**Finding the biaxial strain in the (11-20) plane that gives Re (hcp) a wanted volume per atom**

We want to find the biaxial strain in the (11-20) plane at which Re (hcp) attains a volume per atom of 15.201 Å³, to within 0.030 Å³. This is done with a series of calculations using PET-OMat-S in UPET. A run is possible at each of 0, +1, +2 and +3 %, and these are the only settings we can use.

We begin at 0 %, where the calculation yields 15.039 Å³.

The result up to this point is too low. It is known that stretching a crystal usually gives it more volume, so the setting has to be shifted accordingly, and with +1 % the calculation gives 15.209 Å³.

With this result inside the tolerance, the search stops, having taken two runs in total.

By interpolating between the results, we estimate that 15.201 Å³ exactly would correspond to about +0.95 %.